Goal: find the strain along [110] under uniaxial stress at which the band gap of YSc2InN4 (I4/mmm) reaches 0.694 eV, within 0.010 eV. Calculations with PBE in VASP 6.6.1 are used to answer this. Of all possible settings, only -4.5, -3, -1.5 and 0 % can be used in a run.

At −1.5 %, the first calculation returns 0.642 eV. Below target so far. To find out which way to go, the next run is at −3 % and gives 0.570 eV. Drawing a straight line through the two latest results puts the target at about −0.4 %, so 0 % is used as the nearest available setting. Result: 0.700 eV. Close enough to 0.694 eV. Done after three runs.